Calculations with revTPSS in VASP are made for one candidate at a time to find which of 16 crystals that contain silicon has a minimum direct gap of 2.45 eV to within 0.20 eV. All structures were first relaxed with r2SCAN and then used as input. Values of mean atomic mass, available for all candidates, are given in the following table.

| candidate | structure | mean atomic mass (u) |
|---|---|---|
| SiGeO4 | P321 | 27.5 |
| Zn3SiGe2N6 | C2/m | 37.8 |
| Si3SnO8 | Immm | 27.6 |
| SiGeO4 | P-42_1m | 27.5 |
| Si6Ge3Sn3N16 | P1 | 34.5 |
| Li2SiO3 | Cmc2_1 | 15.0 |
| Zn2SiH2O5 | Imm2 | 24.1 |
| TiSi2GeO8 | P3m1 | 25.4 |
| SiC | R3m | 20.0 |
| SiGeO4 | Pmmm | 27.5 |
| SiSn5C6 | P31m | 57.8 |
| HfSiC2 | P3m1 | 57.6 |
| Si7Ge | Pm | 33.7 |
| Si2PN3 | P2_1 | 21.5 |
| YNbSiGeO8 | I-4m2 | 34.2 |
| NaLaSi2O6 | P4/mmm | 31.4 |

Guiding rule, from earlier results for crystals that contain silicon: the mean atomic mass and the minimum direct gap mostly move in opposite directions, so a higher mean atomic mass points to a smaller minimum direct gap. First candidate: SiC. Calculated minimum direct gap: 2.79 eV. Above target. The next candidate, Si2PN3, has a higher mean atomic mass of 21.5 u and returns 2.45 eV. This crystal meets the target, and no further candidates need to be checked.